**Selection of a crystal from crystals of space group P3m1 for a set elastic constant C12**

The question addressed was which of 13 crystals of space group P3m1 would have an elastic constant C12 of 202 GPa with a tolerance of 7 GPa. Calculations with PET-OMat-S in UPET were performed on one candidate at a time.

Previously calculated values of the volume per atom for the candidates were as follows.

| candidate | volume per atom (Å³) |
|---|---|
| InCoNi | 13.9 |
| Co7Cu3 | 11.1 |
| HfCrCN | 10.2 |
| NiCuSn3 | 20.6 |
| In7Ni4Cu3 | 20.1 |
| Al2NiRh | 13.9 |
| GeSn | 30.2 |
| MnCdTeSe | 24.4 |
| Ga3SbAs2 | 25.9 |
| Al2Ga2PN3 | 13.1 |
| TiTa2AlCo8 | 12.3 |
| CrW3N4 | 11.6 |
| GaB2SbN2 | 12.0 |

Earlier results for crystals of space group P3m1 showed that those with a larger volume per atom mostly had a lower elastic constant C12, and this guided the choice of candidates. The search began with NiCuSn3, which gave an elastic constant C12 of 59 GPa. The value lay below the target, so the search moved to a smaller volume per atom. For CrW3N4, with 11.6 Å³, the calculation gave 199 GPa. With this result the search was complete, as the crystal met the target.